The search covers 10 crystals that contain platinum and looks for a transverse speed of sound of 2.240 km/s within 0.050 km/s. Each candidate is calculated in turn with PBEsol in VASP. The volume per atom of every candidate is known from earlier calculations and is listed below.

```
candidate   structure  volume per atom (Å³)
PtRe             Pmma                14.603
NiPtRu2         P-6m2                13.158
YSc3Pt4Sb4      P-43m                21.533
LiAl2Pt       Heusler                13.751
PtSb        rock salt                20.443
Fe6CoPt        P4/mmm                11.776
PdPtSe2         P-3m1                18.142
AuPt             R-3m                15.924
PdPtSi2        Pmn2_1                14.719
PtSb        NiAs type                20.563
```

Among crystals that contain platinum, earlier results show that a larger volume per atom mostly goes with a lower transverse speed of sound. This guides the choice of candidates. The first candidate is Fe6CoPt, with a transverse speed of sound of 2.947 km/s. Too high. A candidate with a larger volume per atom is next, PdPtSi2 (14.719 Å³), which gives 2.739 km/s. The result lies above the target, so the search moves to a larger volume per atom. PdPtSe2, at 18.142 Å³, gives 0.965 km/s. Linear estimate: volume per atom of about 15.682 Å³. Nearest remaining candidate: AuPt (15.924 Å³), giving 1.618 km/s. After four runs, the search stops with no crystal found. The results and the guiding rule place the required volume per atom between 14.719 Å³ and 15.924 Å³. None of the remaining candidates lies there, and the nearest value obtained is 2.739 km/s, for PdPtSi2.